# The mean nearest-neighbour distance as a criterion for choosing among crystals that contain gallium

We seek, among 9 crystals that contain gallium, a crystal whose mean nearest-neighbour distance is 2.429 Å, to within 0.020 Å. Candidates are calculated one after another with LDA in GPAW 26.7.0.

For each candidate, the mean atomic mass is known in advance, as listed below.

```
candidate,structure,mean atomic mass (u)
Ga3SbAsP,Imm2,72.80
GaP,NiAs type,50.35
GaCo3N,Pm-3m,52.11
Li2GaInTe4,I-4,88.60
GaIn3P4,P-43m,67.26
Nb6GaGe,Pm-3,87.47
GaInSeS,P6_3mc,73.89
Al3GaB2N6,P3m1,21.36
Al2GaAsP2,Imm2,43.43
```

In earlier results for crystals that contain gallium, the mean atomic mass and the mean nearest-neighbour distance mostly rise together, so a higher mean atomic mass points to a larger mean nearest-neighbour distance. This rule informs the choice.

1. The first candidate is Li2GaInTe4. Its mean nearest-neighbour distance comes out as 2.640 Å.
2. The result exceeds the target. We therefore turn to GaInSeS, whose mean atomic mass of 73.89 u is lower. Its value is 2.473 Å.
3. By a linear estimate from the last two results, the target corresponds to a mean atomic mass near 70.01 u. The closest remaining candidate is GaIn3P4 (67.26 u), which yields 2.429 Å.

The result falls within the tolerance around the target. This crystal is therefore the one looked for, found after three runs.